Search over thickness of a film with (110) faces for a prescribed mean nearest-neighbour distance in Al5CoNi4 (P4/m)

The aim is to find the thickness of a film with (110) faces at which the mean nearest-neighbour distance of Al5CoNi4 (P4/m) equals 2.4099 Å to within 0.0030 Å. Calculations were performed with PBE in the unnamed code. The computed settings are restricted to 4.6, 9.1, 13.7 and 18.3 Å.

The initial calculation at 13.7 Å yields 2.4553 Å. The value is too high. To determine the direction of change, a second run at 4.6 Å was made, which gives 2.4087 Å. This meets the target within the tolerance, so the search terminates.